For MnWSb2 (P-3m1), we vary the pressure and calculate the change in volume per atom with PBE in VASP 6.6.1 until it meets −6.60 %, within 0.30 %. The search is limited to the settings 1.5, 3, 4.5 and 6 GPa.

Starting at 3 GPa, the calculation gives −5.69 %. This is too high, and one run does not show which way to move, so the second run goes to 1.5 GPa. It gives −1.84 %. We turn back and run at 4.5 GPa, on the other side, which gives −7.09 %. Both neighbouring settings, 3 GPa and 4.5 GPa, miss the tolerance, although their results lie on either side of the target of −6.60 %. Of the two, 4.5 GPa is closer, with −7.09 %. A linear estimate puts the target at about 4.0 GPa.